# Finding a target minimum direct gap for GaAlN2 (P3m1) by varying the biaxial strain in the (10-10) plane

We want to find the biaxial strain in the (10-10) plane at which GaAlN2 (P3m1) has a minimum direct gap of 3.378 eV, allowing 0.010 eV either way. Each run is a calculation with LAK in VASP 6.6.1. Before these calculations, the crystal structures had been relaxed with a different method, PBEsol. Runs are available at 0, +0.5, +1 and +1.5 % and at no other settings.

To begin, we try 0 %. The result is 3.473 eV.

The value from the first run, made at the end of the range, is too high. The remaining settings all lie on one side, so +0.5 % comes next. It yields 3.384 eV. We are now close enough to the target of 3.378 eV, and the search is complete after two runs.